Which of 12 crystals that contain boron has a volume per atom of 11.98 Å³, within 0.50 Å³? We answer this by calculating one candidate at a time with r2SCAN in VASP. For every candidate, the mean atomic mass is known beforehand. It is given in the following table.

```json
[
  {"candidate": "Ga2B2Sb3As", "structure": "Pm", "mean atomic mass (u)": 75.2},
  {"candidate": "AlGa2BN4", "structure": "Pm", "mean atomic mass (u)": 29.2},
  {"candidate": "Y3Sc2BN6", "structure": "P2/m", "mean atomic mass (u)": 37.6},
  {"candidate": "VMn3Al2B4", "structure": "Cm", "mean atomic mass (u)": 31.3},
  {"candidate": "B4AsP3", "structure": "P-43m", "mean atomic mass (u)": 26.4},
  {"candidate": "In6BAs2P5", "structure": "I4mm", "mean atomic mass (u)": 71.7},
  {"candidate": "Sc3Al3Ga2In3BN12", "structure": "P3", "mean atomic mass (u)": 36.6},
  {"candidate": "InB3Sb2P2", "structure": "R3m", "mean atomic mass (u)": 56.6},
  {"candidate": "HfWB", "structure": "P3m1", "mean atomic mass (u)": 124.4},
  {"candidate": "Y2In3BN6", "structure": "Cm", "mean atomic mass (u)": 51.4},
  {"candidate": "Sc2PbB2O7", "structure": "R32", "mean atomic mass (u)": 35.9},
  {"candidate": "Al5BAs6", "structure": "P3m1", "mean atomic mass (u)": 49.6}
]
```

To guide the choice, we rely on a trend seen in earlier results for crystals that contain boron: where the mean atomic mass is higher, the volume per atom is mostly larger as well.

Run 1: HfWB, which gives 14.68 Å³.

We are above the target and go to a lower mean atomic mass: the calculation for Ga2B2Sb3As, with a mean atomic mass of 75.2 u, yields 22.18 Å³.

The result for Ga2B2Sb3As moved away from the target, against the rule of thumb. So the mean atomic mass is not all that counts. We continue the search. Since we are above the target, we move to a lower mean atomic mass. B4AsP3, at 26.4 u, gives 12.12 Å³.

That meets the target of 11.98 Å³, so the search stops with this crystal.